# Finding the shear strain between [001] and [100] that gives AlGaAsN (Pmm2) a target mean nearest-neighbour distance

At which shear strain between [001] and [100] does the mean nearest-neighbour distance of AlGaAsN (Pmm2) reach 2.0828 Å, within 0.0006 Å? We answer this with PET-MAD-S 1.6 calculations in UPET 0.3.1. The available settings are 0, +1.8, +3.6 and +5.4 %, and no others can be used for a run.

We start at 0 % and obtain 2.0955 Å.

With the first run at one end of the range giving too high a value, the search can only continue toward the other end. The next step is +3.6 %, which yields 2.0871 Å.

The linear estimate from the two latest results is about +5.4 %. The closest setting to that is +5.4 %, which gives 2.0831 Å.

That is within the tolerance, and the search ends here.

All the runs above appear in the table below, in the order in which they were performed.

```
strain (%),mean nearest-neighbour distance (Å)
0,2.0955
3.6,2.0871
5.4,2.0831
```